## Which biaxial strain in its plane gives NbReS4 (single layer) the wanted electron affinity

At which biaxial strain in its plane does NbReS4 (single layer) have an electron affinity of 4.960 eV, within 0.020 eV? The calculations below, done with r2SCAN in GPAW, answer this. Before these calculations, the structures were relaxed with PBE, a different method. Runs are possible only at 0, +0.8, +1.6 and +2.4 %.

Starting at 0 % gives 4.626 eV. With the first run at the limit of the range giving a value that was too low, every remaining setting lies on one side of it. Next in line was +1.6 %, which gave 4.854 eV. A straight line through the last two runs reaches the target at about +2.34 %. The nearest available setting is +2.4 %, which gives 4.968 eV. That is close enough to 4.960 eV, so no further runs are needed.

Here are the runs, in the order in which they were made:

```
strain (%)  electron affinity (eV)
0                            4.626
1.6                          4.854
2.4                          4.968
```